### Target lattice parameter a for ZnO (rock salt): a scan over share of Zn replaced by Y

At which share of Zn replaced by Y does ZnO (rock salt) have a lattice parameter a of 4.3703 Å, to within 0.0060 Å? We address this with PET-OMat-S calculations in UPET. Runs were possible only at the settings 0, 3.7, 6.25 and 12.5 %.

We begin at 0 %. The result is 4.3406 Å. Since the first setting lies at one end of the range, a result that is too low leaves only one side open. The search moves to 3.7 %. This run gives 4.3683 Å. The result is within the tolerance. No further runs are needed.